## In search of the right share of Cl replaced by Br: the band gap of CuCl (wurtzite)

Using PBE in VASP, I looked for the share of Cl replaced by Br at which the band gap of CuCl (wurtzite) equals 0.477 eV to within 0.003 eV. I could only run the calculations at 0, 16.7, 50, 83.3 and 100 %, so the answer has to come from those settings.

My first run, at 100 %, gives 0.467 eV. Because I had started at an extreme setting and fallen short, there was only one direction left to go. I moved to 50 % and obtained 0.522 eV. The linear estimate from the last two runs is about 91 %. The nearest setting I can use is 83.3 %, which gives 0.484 eV. Here the search comes up empty. The results for 83.3 % and 100 %, two neighbouring settings, lie on either side of the target of 0.477 eV, but both fall outside the tolerance. 83.3 % is the closer, giving 0.484 eV, and a straight line between the two reaches the target near 90 %.

Here is the full record of those runs, in the order they were made.

```
share replaced (%)	band gap (eV)
100	0.467
50	0.522
83.3	0.484
```